A minimum direct gap of 3.8 eV, within 0.2 eV, is sought among 14 crystals that contain germanium. For this purpose, the candidates are calculated individually with VASP 6.6.1 at the r2SCAN+rVV10 level. All calculations were performed on structures previously relaxed with r2SCAN. For all candidates, the mean atomic mass is available beforehand. The values are listed below.

| candidate | structure | mean atomic mass (u) |
|---|---|---|
| Zr3Ge3N8 | P-6 | 43.12 |
| Sr6GeO8 | Fm-3m | 48.42 |
| ZrGeO4 | Cmmm | 37.98 |
| ScTaSiGeO8 | I-4m2 | 37.88 |
| ZnGeO2 | R-3m | 42.50 |
| Si2GePbO8 | P3m1 | 38.67 |
| MgCdGe2O4 | Pm | 43.25 |
| ZrGeO4 | Pmmm | 37.98 |
| ZrSi2GeO8 | P3m1 | 29.00 |
| GeSnSeS | R3m | 75.59 |
| SiGeSnO6 | P1 | 35.05 |
| AgGeBO4 | I-4 | 36.47 |
| Hf2SiGeO8 | I-4 | 48.81 |
| Ru4Si3Ge | R3 | 70.15 |

Earlier results for crystals that contain germanium show that those with a higher mean atomic mass mostly have a smaller minimum direct gap. This was used to guide the choice of candidates.

The calculation for ZrSi2GeO8, chosen as the first candidate, gives 4.7 eV. This result is too high, so a crystal with a higher mean atomic mass is taken next: AgGeBO4, with a mean atomic mass of 36.47 u. It gives 2.6 eV. The straight line through the latest two results reaches the target near a mean atomic mass of 32.20 u. SiGeSnO6, whose mean atomic mass of 35.05 u is the closest of the remaining candidates, is calculated next and gives 3.8 eV. This crystal is thus the one sought, and no further candidates were calculated. In total, three runs were made.